Calculations with PBE in CP2K were used to find the biaxial strain in the (001) plane that brought the strain normal to the plane of ScTaMo2 (P2/m) to -2.1 %, within 0.2 %. Runs were possible only at -2, -1, +1 and +2 %.

Run 1 was made at -2 % and gave 2.3 %.

So far the result was too high. It is known that a crystal that is stretched in a plane usually gets thinner across it. On that basis -1 % was chosen next. It gave 1.1 %.

From a straight line through the last two points, the target lay at about +1.7 %. At +2 %, the nearest available setting, the result was -2.2 %.

This result was close enough to the target of -2.1 %, within the tolerance, and the search was finished.